Question: which of the 10 crystals that contain silver reaches an effective hole mass of 0.27 mₑ, within 0.03 mₑ? It is answered by calculating one candidate at a time with PBE in FLEUR. The crystal structures were relaxed beforehand with another method, PBEsol.

Given data: the band gap of every candidate, taken from earlier calculations.

```
candidate              band gap (eV)
K2Ag2TeSe (P4mm)                0.63
Cs2AgBiI4Br2 (I4/mmm)           0.80
KAgTe (P4/nmm)                  0.83
AgAuS (Cmcm)                    0.41
LiTa2AgO6 (R32)                 2.03
MgAgHBr2 (Pmmm)                 2.07
Na2Al3AgO6 (C2/m)               2.19
Cu3AgO2 (R-3m)                  0.73
AgBiS2 (R-3m)                   0.43
LiAg3Br4 (Pm-3m)                0.78
```

Earlier results for crystals that contain silver show that those with a larger band gap mostly have a larger effective hole mass. This guides the choice of the next candidate. The first candidate is Cs2AgBiI4Br2, with an effective hole mass of 0.31 mₑ. The result lies above the target, so Cu3AgO2, whose band gap is smaller at 0.73 eV, is tried. It gives 0.49 mₑ. Contrary to expectation, the value for Cu3AgO2 lies further from the target. Clearly more than band gap matters, so the search goes on. To bring the value down, AgBiS2 is taken next, since its band gap is smaller (0.43 eV). The result is 0.26 mₑ. This is the crystal that was looked for, so the search ends here.